This section describes how I searched 10 films that contain selenium for a work function of 2.48 eV (within 0.04 eV), computing the work function for each candidate in turn with PBE in Quantum ESPRESSO 7.5.

For reference, the candidates and their mean nearest-neighbour distance, known from earlier calculations, are:

| candidate | crystal structure | film | mean nearest-neighbour distance (Å) |
|---|---|---|---|
| Bi2SeO2(100) | I4/mmm | 5.9 Å | 2.42 |
| LaSe(001) | rock salt | 12.2 Å | 3.01 |
| Pd2TeSe(11-20) | P-6m2 | 6.1 Å | 2.61 |
| RhSe2(001) | Pa-3 | 6.1 Å | 2.49 |
| HfSiSe(100) | P4/nmm | 8.9 Å | 2.62 |
| PdSe(11-20) | NiAs type | 3.9 Å | 2.51 |
| Cr3Se4(110) | C2/m | 3.5 Å | 2.44 |
| Si3Sn3Se2O10(010) | – | 10 Å, Se at the surface | 1.91 |
| Ti3Sn3Se2O10(010) | – | 10 Å, Se at the surface | 2.07 |
| Ti3Nb3Se2O10(100) | – | 10 Å, Se at the surface | 2.04 |

For films that contain selenium, earlier calculations show that the work function mostly falls as the mean nearest-neighbour distance rises: a larger mean nearest-neighbour distance usually comes with a smaller work function. This guided my choice.

The first candidate is Pd2TeSe(11-20), whose work function comes out as 4.76 eV. The value is above the target. Moving to a larger mean nearest-neighbour distance, I calculated LaSe(001), whose mean nearest-neighbour distance is 3.01 Å, and found 2.49 eV. With this result, the crystal meets the target value 2.48 eV, and no further candidates were needed.